Among 11 crystals of space group Cm, I looked for one with a volume per atom of 13.7 Å³ (within 0.8 Å³), calculating the candidates one after another with r2SCAN in VASP.

Below are the candidates together with their mean atomic mass, which is known already.

| candidate | mean atomic mass (u) |
|---|---|
| ZnCu2SnSe3S | 73 |
| ZnCdHg3Te4Se | 137 |
| GaIn3Sb2As2 | 101 |
| Cd2Hg3Te4Se | 142 |
| Al3GaS6 | 34 |
| TaNb2VO10 | 41 |
| V2W2B3C | 64 |
| AlB3P4 | 23 |
| Cd3HgTe3Se | 125 |
| Cs4Bi2AsCl3 | 113 |
| Ga3SbAs2P2 | 68 |

Since earlier results for crystals of space group Cm show that a higher mean atomic mass mostly comes with a larger volume per atom, that relation is used to decide which candidate to try.

For the first candidate, Cd2Hg3Te4Se, the calculated volume per atom is 34.1 Å³. That is too high, so the next candidate should have a mean atomic mass that is lower: Ga3SbAs2P2, with 68 u. It gives 22.8 Å³. As the result lies above the target, the search continues with TaNb2VO10, where the mean atomic mass is lower at 41 u, and obtains 13.3 Å³. This crystal fits the requirement, so no further candidates need to be checked.